The task is to find, among 10 crystals of four elements, one with a minimum direct gap of 2.222 eV ± 0.060 eV. Candidates are calculated one by one with r2SCAN+SOC in VASP 6.6.1. All calculations start from structures relaxed with PBE. For all candidates the mean atomic mass is known in advance.

```
candidate            mean atomic mass (u)
NaPSeS (R3m)                           41
Ba3ZrSn2O9 (P4/mmm)                    59
GaInCdO4 (R3m)                         52
K2Mg2BiSb (P4mm)                       76
Rb2Mg2BiSb (P4mm)                      92
NaBiSeS (R3m)                          86
Cs2Mg2BiSb (P4mm)                     108
Si4GePbN8 (I-4)                        36
MgPbSeS (R3m)                          86
HfSi4GeN8 (I-4)                        34
```

Among crystals of four elements, those with a higher mean atomic mass mostly have a smaller minimum direct gap. Earlier results show this. The search uses it.

K2Mg2BiSb goes first and gives 0.906 eV.

The result lies below the target. Next is HfSi4GeN8, with a lower mean atomic mass of 34 u. It gives 2.781 eV.

A linear estimate from the last two results gives a mean atomic mass of about 47 u. The nearest remaining candidate is GaInCdO4, with 52 u. Its result is 1.026 eV.

Joining the last two results with a straight line gives a target mean atomic mass of about 40 u. Next is NaPSeS, the closest left at 41 u. It gives 1.352 eV.

That is too low. The next candidate has a lower mean atomic mass. It is Si4GePbN8, at 36 u, and it gives 2.263 eV.

This crystal is the one sought. No further candidates need checking.